At what biaxial strain in the (001) plane does CdS (zinc blende) reach a band gap of 0.806 eV, to within 0.010 eV? Calculations with PBEsol in VASP can settle this. The settings available are 0, +1.5, +3 and +4.5 %. No other values can be run.

A first calculation at 0 % comes out at 1.008 eV. Too high on the first try, and that try was already at one end of the range. So the remaining candidates all lie on one side, and the next run uses +1.5 %, giving 0.921 eV.

A linear estimate from the last two runs says about +3.5 %. So the next run is at +3 %, the nearest available, giving 0.845 eV. That step went the right way but not far enough, so the next run is further on, at +4.5 %. It gives 0.776 eV. So the search finishes without a setting that works. The target 0.806 eV lies between the values for the adjacent settings +3 % and +4.5 %, and neither is within tolerance. +4.5 % is the nearer of the two at 0.776 eV. Drawing a straight line between them gives an estimate of about +3.8 %.